### SrZn2P2 (P-3m1): setting the mean nearest-neighbour distance through the choice of shear strain between [11-20] and [0001]

The question is at which shear strain between [11-20] and [0001] the mean nearest-neighbour distance of SrZn2P2 (P-3m1) reaches 2.5352 Å, within 0.0008 Å. I approached it with PBEsol calculations in VASP. The available settings are limited to 0, +1.5, +3 and +4.5 %, so the answer has to be taken from among these.

At 0 %, the calculation gives 2.5514 Å. Since the starting point was an extreme setting and the result was too high, the search can only move in one direction. The next candidate is +1.5 %, and it yields 2.5458 Å.

A straight line through the last two runs reaches the target at about +4.3 %. The nearest available setting is +4.5 %, which gave 2.5348 Å. The result is within the tolerance, which ends the search after three runs.